The goal is a crystal with a minimum direct gap of 2.679 eV. A deviation of up to 0.200 eV is accepted. There are 8 crystals that contain beryllium to choose from. We calculate them one by one with HSE06 in VASP.

For each candidate, the volume per atom is known from earlier work. The table collects these results.

```
candidate     structure  volume per atom (Å³)
Zn3Be2Se4S          R3m                  20.1
BeO            wurtzite                   6.8
ZnBeTe2          Pmc2_1                  25.5
NaBeBi         P6_3/mmc                  24.7
MgZn2BeTe4         P3m1                  28.4
BeSe        zinc blende                  17.0
BeHg2PbTe4          R3m                  34.4
BeS            P4_2/mnm                  14.9
```

Among crystals that contain beryllium, earlier results link a larger volume per atom to a smaller minimum direct gap in most cases. This guides the search.

We start with BeHg2PbTe4. The calculated minimum direct gap is 0.943 eV.

This lies below the target. We therefore try MgZn2BeTe4, whose volume per atom is smaller, at 28.4 Å³. Its result is 2.591 eV.

This is the crystal that was sought.